The question is at which strain along [110] under uniaxial stress the volume per atom of WO3 (ReO3 type) reaches 13.67 Å³, within 0.01 Å³. I answered it with PBEsol calculations in VASP. I can only run it at -3, -2, -1 and 0 %.

Starting at 0 %, I got 13.81 Å³. The current value is too high. The relevant fact here is that stretching a crystal usually gives it more volume. Following it, the next setting is -2 %. That run gives 13.72 Å³. From the last two runs, a linear estimate gives about -3.1 %. The closest available choice is -3 %. The result there is 13.67 Å³. That result meets the target within the tolerance. No further runs are needed.